### Matching a target effective electron mass within crystals of space group Ibam

This section searches 9 crystals of space group Ibam for an effective electron mass of 3.275 mₑ, with a tolerance of 0.100 mₑ. The effective electron mass is calculated for each candidate in turn, with r2SCAN in VASP 6.6.1.

For each candidate, the band gap is already known from earlier calculations:

```
candidate,band gap (eV)
Cs2SnAs2,1.256
YB3O6,5.643
Na2SnAs2,1.008
Cs2MnS2,2.017
Na3AlP2,1.886
Cs2MnTe2,1.937
Y2Br3N,3.385
Rb2SnAs2,1.182
K2MnS2,1.919
```

The choice is guided by a trend seen in earlier results for crystals of space group Ibam: those with a larger band gap mostly show a larger effective electron mass.

The calculation for Cs2MnTe2, the first candidate, gives 5.002 mₑ. Too high, so Na2SnAs2 is tried next, with a smaller band gap of 1.008 eV. Its result is 0.535 mₑ. By a linear estimate from the last two results, the target lies near a band gap of 1.578 eV. The closest remaining candidate is Na3AlP2 (1.886 eV), which gives 0.493 mₑ. This step, to Na3AlP2, went against the rule of thumb and away from the target. The band gap is therefore not everything, and the search continues. To bring the value up, a crystal with a larger band gap is chosen: K2MnS2, at 1.919 eV. It gives 3.246 mₑ. This is the crystal the search was looking for, found after four runs.